We determine at what share of Ti replaced by Sn the lattice parameter a of HfTi3O8 (Immm) comes to 6.1078 Å within a tolerance of 0.0300 Å. The calculations are carried out with MACE-MPA-0+D3(BJ) in MACE. Only the settings 0, 33.3, 66.7 and 100 % are admissible in the runs, which means that the search proceeds over these values alone.

The search opens with a run at 66.7 %, which gives 6.3312 Å.

Because the value is too high and the direction of the change is not yet known, a second calculation is carried out at 100 %, giving 6.4422 Å.

The last step went the wrong way, so the next run is made on the other side, at 33.3 %, and gives 6.1862 Å.

A linear estimate based on the two latest runs puts the target near 13 %. Running at 0 %, the nearest available setting, we obtain 6.0534 Å.

The search ends without a setting that satisfies the tolerance. Settings 0 % and 33.3 % are neighbours and their results enclose the target of 6.1078 Å, yet both miss it by more than allowed. Interpolating linearly between them places the target near 14 %, while the closest actual result, 6.0534 Å, belongs to 0 %.